**Dependence of the density of GaInO3 (Cm) on strain along [010] under uniaxial stress**

At what strain along [010] under uniaxial stress does the density of GaInO3 (Cm) reach 6.077 g/cm³ within 0.007 g/cm³? Runs with PET-OMat-S in UPET settle this. Calculations are available only at -3.6, -2.4, -1.2 and 0 %, so the answer must be chosen from these settings.

The search begins at 0 % with a value of 6.056 g/cm³.

Because stretching a crystal usually lowers its density, a value that is too low calls for a move to -2.4 %. That setting gives 6.142 g/cm³.

The next run is placed at -1.2 %, between -2.4 % and 0 %, whose results lie on either side of the target. It gives 6.092 g/cm³.

With 6.077 g/cm³ lying between the results for the adjacent settings -1.2 % and 0 %, and neither result within the tolerance, no setting qualifies. The result for -1.2 %, 6.092 g/cm³, is the closest. Linear interpolation suggests about -0.7 % as the setting that would reach the target.

A complete list of the runs, in the order they were made, appears in the table below.

| strain (%) | density (g/cm³) |
|---|---|
| 0 | 6.056 |
| -2.4 | 6.142 |
| -1.2 | 6.092 |